Among 11 crystals that contain arsenic, a crystal with a formation energy within 0.0600 eV/atom of -0.2770 eV/atom is sought. Each candidate is calculated in turn with MACE-MPA-0, using MACE 0.3.16.

Values of the volume per atom for all candidates were available from earlier calculations and are collected below.

\begin{tabular}{lrr}
\hline
candidate & structure & volume per atom (Å³) \\
\hline
Al4AsPTe3 & P-6m2 & 26.938 \\
GaInAs2 & Aem2 & 26.685 \\
Al3BAs4 & Amm2 & 21.149 \\
Al2Ga2InAs4P & Cm & 24.013 \\
In5Sb3AsP & R3m & 32.807 \\
Ga2In4As3P3 & P1 & 26.037 \\
Sr4AuPt3As4 & P6\_3/mmc & 24.289 \\
Ba2TaAsO6 & P4/mmm & 14.645 \\
Nb2AsP & P-6m2 & 16.371 \\
Zn2As2O7 & C2/m & 12.548 \\
In4AsP2N & R3m & 24.437 \\
\hline
\end{tabular}

For crystals that contain arsenic, earlier results indicate that the formation energy is mostly higher where the volume per atom is larger. The choice of candidates follows this.

1. We start with Sr4AuPt3As4, which gives -1.0008 eV/atom.
2. Being below the target, this calls for a larger volume per atom. Al4AsPTe3, at 26.938 Å³, gives 0.0531 eV/atom.
3. A straight line through the last two results puts the target at a volume per atom of about 26.108 Å³. Of the remaining candidates, Ga2In4As3P3 comes nearest (26.037 Å³) and gives -0.2773 eV/atom.

This result lies within the tolerance, so this crystal is the one looked for.